## Finding the biaxial strain in the (010) plane that gives Mg3Cd4HgSe8 (Pm) its wanted mean nearest-neighbour distance

For Mg3Cd4HgSe8 (Pm), we search for the biaxial strain in the (010) plane that brings the mean nearest-neighbour distance to 2.5560 Å, within 0.0020 Å. Each run uses LDA in VASP. The available runs use -2, -1, 0, +1 and +2 %, and nothing lies in between.

We start at 0 % and obtain 2.5719 Å. At this point the value is too high. The next run uses −2 %, because stretching a crystal usually moves its atoms apart, and it gives 2.5567 Å. With this value inside the tolerance, no further run is needed.